Finding the pressure at which VCo2Ge (Heusler) reaches a target mean nearest-neighbour distance

This search targets a mean nearest-neighbour distance of 2.462 Å (within 0.002 Å) for VCo2Ge (Heusler) by varying the pressure. All runs use SevenNet-0 in SevenNet. Calculations were feasible at 0, 4, 8 and 12 GPa and at no other setting.

A first calculation at 0 GPa results in 2.502 Å. At this point my result was too high. It is known that pressure usually brings the atoms closer together, so the next setting I chose was 4 GPa, and it yielded 2.488 Å. Drawing a straight line through the two most recent results, I place the target at about 11.4 GPa. The calculation at 12 GPa, the closest setting available, yields 2.461 Å. The run at 12 GPa gives 2.461 Å and thus meets the target. In total, I needed three runs.